**Data on NaBr (rock salt): pressure and the resulting band gap**

This section records a search for the pressure that brings the band gap of NaBr (rock salt) to 4.73 eV, with a tolerance of 0.03 eV. All runs use PBE+D4 in CP2K 2026.2. Calculations are available only at the following settings: 0, 2, 4 and 6 GPa.

The search begins at 4 GPa, which gives 4.57 eV. The value is too low. As a single run gives no direction, a second is made at 0 GPa, giving 4.13 eV. A straight line through the last two runs reaches the target at about 5.5 GPa. The nearest available setting is 6 GPa, which gives 4.75 eV. This value is acceptable, being within the tolerance, and the search concludes with three runs in all.